Tuning the volume per atom of CdPbTe2 (R-3m) by biaxial strain in the (0001) plane

For CdPbTe2 (R-3m), we search for the biaxial strain in the (0001) plane that gives a volume per atom of 31.991 Å³ within 0.020 Å³. The runs use PBE in GPAW. Calculations are available only at -0.5, 0, +0.5 and +1 %.

A first run at 0 % yields 31.682 Å³. The current result is too low. It is known that stretching a crystal usually gives it more volume. The search therefore moves to +1 %, which gives 31.980 Å³. It matches the target of 31.991 Å³ within the tolerance. No further runs are needed.